Using PBE in VASP 6.6.1, we look for the pressure that gives LiInO (P4_222) a change in volume per atom of -8.14 %, within 0.50 %. Calculations are available only at the following settings: 2, 4, 6 and 8 GPa.

Starting at 4 GPa, we find -7.08 %.

Since the value is too high and a single run gives no direction, a further run follows at 6 GPa. It gives -9.80 %.

No available setting reaches -8.14 % within the tolerance. The target lies between the results for the neighbouring settings 4 GPa and 6 GPa, but neither result is close enough. The closer of the two is 4 GPa, with -7.08 %. A straight line between the two results reaches the target at about 4.8 GPa.